**NiCu (WC type): finding the pressure that gives the wanted mean nearest-neighbour distance**

To find the pressure at which the mean nearest-neighbour distance of NiCu (WC type) comes to 2.478 Å, give or take 0.002 Å, I did a series of MACE-MPA-0 runs in MACE. The only settings available for runs are 0, 2.5, 5 and 7.5 GPa.

The first run, at 5 GPa, gives 2.488 Å. The result so far is too high. Since pressure usually brings the atoms closer together, I moved to 7.5 GPa, which gives 2.477 Å.

With 2.477 Å at 7.5 GPa, the target of 2.478 Å is met. I needed two runs. Interpolated between runs, 2.478 Å falls at roughly 7.27 GPa.